The task is to find a crystal among 10 crystals that contain lead whose minimum direct gap is 3.4 eV. A deviation of 0.1 eV is allowed. We calculate one candidate after another with PBE+D3(BJ) in GPAW. The formation energy of each candidate was calculated earlier. The next table gives these values.

| candidate | formation energy (eV/atom) |
|---|---|
| Sr2SnPbF8 (P4mm) | -3.0815 |
| Ca2SnPbF8 (P4mm) | -3.0015 |
| PbI2 (CdI2 type) | -0.9458 |
| ZnPbSe2 (R3m) | -0.3680 |
| ZnPbTe2 (P-6m2) | -0.1038 |
| K4PbTeC (R3m) | 0.0693 |
| ZnPbSeS (P3m1) | -0.4948 |
| TiPbCl6 (R3) | -1.5159 |
| SrPbF4 (P4/nmm) | -3.0558 |
| MgPbO2 (Amm2) | -1.6027 |

Earlier data on crystals that contain lead help here. In these, the minimum direct gap is mostly smaller where the formation energy is higher. This tells us which candidate to try.

1. The first candidate is MgPbO2. Its minimum direct gap comes out as 1.2 eV.
2. The result is below the target. The next candidate should have a lower formation energy. We take Sr2SnPbF8, whose formation energy is -3.0815 eV/atom. It gives 3.4 eV.

The result is close enough to the target. This crystal is the answer.